An effective hole mass of 3.18 mₑ, within 0.10 mₑ, is looked for among 8 crystals of four elements. Candidates are calculated singly with RPBE in SIESTA. Prior to these calculations, the structures were relaxed with PBEsol.

From earlier calculations, the following values of band gap are available for the candidates:

```
candidate,structure,band gap (eV)
Si2GeSnO8,C2,3.5
Mg4Cd4Te7Se,P3m1,1.5
MgAlInO4,R3m,2.7
Al2Ga5As6P,R3m,1.2
Y2Sc2InN5,R3m,0.6
Al6Sb3As2P,Pm,0.7
HfTiPb2O6,P4/mmm,1.7
Sc3Al2GaN6,C2/m,0.8
```

For crystals of four elements, earlier results indicate that the effective hole mass is mostly larger when the band gap is larger. This trend was applied when selecting candidates.

1. The search is started with Y2Sc2InN5. Its effective hole mass is found to be 0.43 mₑ.
2. Too low a value is found, so the search moves to a larger band gap. For MgAlInO4, with 2.7 eV, 2.63 mₑ is obtained.
3. The linear estimate from the last two results is a band gap of about 3.2 eV. The remaining candidate nearest to that is Si2GeSnO8, at 3.5 eV, and it gave 3.21 mₑ.

The search is complete at this point. The crystal sought is this one, found after three runs.